This workflow looks for the biaxial strain in the (0001) plane that brings the volume per atom of Ga3InSb2As2 (P3m1) to 27.95 Å³, allowing a deviation of 0.05 Å³, and answers the question with PET-MAD-S 1.6 calculations in UPET 0.3.1. Calculations are limited to a fixed set of settings, namely 0, +0.8, +1.6 and +2.4 %.

The first run, at 0 %, gives 27.28 Å³.

It is known that stretching a crystal usually gives it more volume. With the value so far too low, the workflow continues on the side this indicates and calculates +1.6 %, which yields 27.97 Å³.

With this, the target of 27.95 Å³ is met within the tolerance, and no further runs are needed.

Interpolation between the runs gives about +1.554 % as the setting for exactly 27.95 Å³.